For 9 crystals of three elements, the longitudinal speed of sound is computed one by one with MACE-MPA-0+D3(BJ) using MACE, until a value of 6.008 km/s within 0.100 km/s is found. The mean nearest-neighbour distance of each candidate is known from earlier calculations and is listed in the following table.

```
candidate         mean nearest-neighbour distance (Å)
GaIn3Sb4 (P-43m)                               2.7273
GaAlAs2 (Pmn2_1)                               2.4527
Ga6SbAs5 (P3m1)                                2.4728
LaAlO3 (R-3c)                                  2.0249
ZrGeO4 (I-4m2)                                 1.9428
MgZn6O7 (C2/m)                                 2.1346
Al4GaP5 (Imm2)                                 2.3564
LuYO3 (P2_1/m)                                 2.2160
Al2PN (P3m1)                                   2.0343
```

For crystals of three elements, a lower longitudinal speed of sound has mostly been found together with a larger mean nearest-neighbour distance in earlier results, and candidates are chosen on this basis.

Starting with LaAlO3, the result is 7.204 km/s.

As the value lies above the target, LuYO3 is selected, having a larger mean nearest-neighbour distance of 2.2160 Å. It gives 5.369 km/s.

By a straight line through the last two points, the target lies near a mean nearest-neighbour distance of 2.1495 Å. MgZn6O7, with 2.1346 Å, comes closest and gives 6.750 km/s.

On the basis of the results obtained and the rule by which the search was guided, the wanted crystal is expected to have a mean nearest-neighbour distance between 2.1346 Å and 2.2160 Å. No untried candidate falls within this range, and the search is therefore closed without a match. The closest result, 5.369 km/s, was obtained for LuYO3.